Screening crystals of space group R32 by formation energy

Among 13 crystals of space group R32, we look for a formation energy of -3.0627 eV/atom with a tolerance of 0.1000 eV/atom. The formation energy of each candidate is calculated with SevenNet-l3i5 in SevenNet, one at a time.

Before choosing, we collect what is already known. Earlier calculations provide the mean nearest-neighbour distance for each candidate:

<table>
<tr><th>candidate</th><th>mean nearest-neighbour distance (Å)</th></tr>
<tr><td>LaYAl2S6</td><td>2.482</td></tr>
<tr><td>Ni6BiSb5</td><td>2.585</td></tr>
<tr><td>PtRu5</td><td>2.675</td></tr>
<tr><td>Ga3InO6</td><td>2.000</td></tr>
<tr><td>RbCd2BO3F2</td><td>1.911</td></tr>
<tr><td>BaHfTi2O6</td><td>2.034</td></tr>
<tr><td>CaZrAl2O6</td><td>1.950</td></tr>
<tr><td>CdSiO3</td><td>1.914</td></tr>
<tr><td>HgPbO3</td><td>2.243</td></tr>
<tr><td>Al3S2</td><td>2.404</td></tr>
<tr><td>SrTi2SnO6</td><td>2.099</td></tr>
<tr><td>LaSc2BO6</td><td>1.800</td></tr>
<tr><td>LaAl2BiO6</td><td>2.026</td></tr>
</table>

The choice is guided by earlier results for crystals of space group R32. In these, the crystals with a larger mean nearest-neighbour distance mostly also have a higher formation energy. Starting with CdSiO3, we obtain -1.7823 eV/atom. The value exceeds the target, so a crystal with a smaller mean nearest-neighbour distance comes next. For LaSc2BO6, with 1.800 Å, the result is -2.9889 eV/atom. The result lies within the tolerance around the target, which makes this crystal the answer to the search.